### Share of In replaced by Al required for a given band gap of Ga3InN4 (Cm)

This section determines the share of In replaced by Al for which the band gap of Ga3InN4 (Cm) is 2.157 eV within 0.080 eV. All runs use PBEsol in Quantum ESPRESSO. Runs are available at 0, 33.3, 66.7 and 100 % and at no intermediate or further settings.

The run at 0 % is the first and gives 0.981 eV. The first run used a setting at one end of the available range, and the result was too low. Only settings on one side are therefore left, and 33.3 % was run next. It gave 1.504 eV. From the last two runs, a linear estimate gives roughly 75 %. The next run is therefore at 66.7 %, the nearest possible setting, and gives 1.964 eV. Since the value moved toward the target but did not reach it, the next run is at 100 %, further in the same direction. It gives 2.389 eV. The results for the neighbouring settings 66.7 % and 100 % enclose 2.157 eV, but both miss it by more than the tolerance. The search therefore finds no suitable setting. The closest value is 1.964 eV for 66.7 %, and a straight line between the two results gives about 82 %.